For Ta2O5 (Cmmm), the task is to tune the strain along [100] under uniaxial stress until the mean nearest-neighbour distance is 1.9282 Å to within 0.0004 Å. The calculations were done with PET-MAD-S 1.6+D3(BJ) in UPET. Runs are limited to -0.8, 0, +0.8 and +1.6 %, and no other settings are available.

The first setting tried is +1.6 %, which gives 1.9370 Å. The value so far is too high. Since stretching a crystal usually moves its atoms apart, the next setting to try is 0 %, which gave 1.9310 Å.

The linear estimate from the last two runs is about -0.75 %. I used the nearest available setting, -0.8 %, and got 1.9284 Å. That sits within the tolerance of the target, so no further runs are needed. Total: three runs.